We search for the pressure that brings the minimum direct gap of MgZnSe2 (R3m) to 2.86 eV, allowing 0.02 eV, using HSE06@PBE in GPAW. The crystal structures had been relaxed with PBEsol before these calculations. Calculations can be done at 0, 1.5, 3, 4.5 and 6 GPa only, which sets the resolution of the answer.

At 0 GPa, the first result is 2.63 eV.

Run one was made at the edge of the available settings. Its value was too low, which leaves settings on one side only. Setting 1.5 GPa comes next and gives 2.75 eV.

The straight line through the last two results meets the target at roughly 2.9 GPa. Running at the nearest setting, 3 GPa, gives 2.85 eV.

This is within the tolerance, so the search stops here.